A target mean nearest-neighbour distance sought across crystals that contain caesium

This entry documents a search among 13 crystals that contain caesium for a mean nearest-neighbour distance of 3.0512 Å (tolerance 0.0700 Å), evaluating candidates individually with r2SCAN in GPAW.

Listed below is the mean atomic mass of each candidate, which is known beforehand.

| candidate | mean atomic mass (u) |
|---|---|
| Cs2MoBr6 (Fm-3m) | 93.5 |
| Cs2Pb3Bi (R-3m) | 182.7 |
| CsI3 (Pnma) | 128.4 |
| CsMnI3 (P6_3/mmc) | 113.7 |
| CsHgAs3O6 (R3) | 59.5 |
| CsCdCl3 (cubic perovskite) | 70.3 |
| CsCdCO3F (P-6m2) | 46.3 |
| Cs2PtF6 (Fm-3m) | 63.9 |
| Cs2NiF6 (Fm-3m) | 48.7 |
| CsCl (rock salt) | 84.2 |
| Cs3Br2Cl (P-6m2) | 99.0 |
| CsNaS (P4/nmm) | 62.7 |
| Cs2AlGaS4 (C2) | 61.3 |

The choice of candidate is guided by earlier results for crystals that contain caesium: where the mean atomic mass is higher, the mean nearest-neighbour distance is mostly larger as well.

The first calculation, for Cs2NiF6, yields 2.0976 Å. This result is too low. A crystal with a higher mean atomic mass is therefore next. This is CsMnI3, with a mean atomic mass of 113.7 u. It gives 3.1600 Å. On a straight line through the last two points, the target corresponds to a mean atomic mass of approximately 107.0 u. The nearest remaining crystal, Cs3Br2Cl (99.0 u), gives 3.5878 Å. Against the guiding tendency, the value for Cs3Br2Cl is further from the target. The search continues, taking this into account, since the mean atomic mass is not decisive on its own. To bring the result down, a crystal with a lower mean atomic mass is chosen, namely CsNaS at 62.7 u, and it yields 3.0961 Å. This crystal is the one that was sought, and the search ends here.